## Screening crystals of space group R-3m for a crystal with a given mean nearest-neighbour distance

The task is to find, among 11 crystals of space group R-3m, one whose mean nearest-neighbour distance is 2.5202 Å, within 0.0400 Å. Candidates are calculated one after another with PBEsol in VASP.

Below, each candidate appears with its mean atomic mass, which is already known.

| candidate | mean atomic mass (u) |
|---|---|
| Hf2TiB6 | 52 |
| GaAlN2 | 31 |
| RbScS2 | 49 |
| ZnCd3Au4 | 149 |
| Ga2HgSe2 | 100 |
| Ti2VMn4W | 69 |
| KN3 | 20 |
| TaW3 | 183 |
| HfTi | 113 |
| CeMg4Ag2Pt | 81 |
| ScAl2CNO | 23 |

Earlier results for crystals of space group R-3m show that those with a higher mean atomic mass mostly have a larger mean nearest-neighbour distance. We use this to guide the choice.

1. For ScAl2CNO, the first crystal calculated, the mean nearest-neighbour distance is 1.9684 Å.
2. That's too low, so next is a crystal with a higher mean atomic mass: CeMg4Ag2Pt, at 81 u. It gives 2.7310 Å.
3. A straight line through the last two results puts the target at a mean atomic mass of about 65 u. Of the remaining candidates, Ti2VMn4W comes closest, with 69 u, and gives 2.4933 Å.

The value is within the tolerance, so the search ends with this crystal after three runs.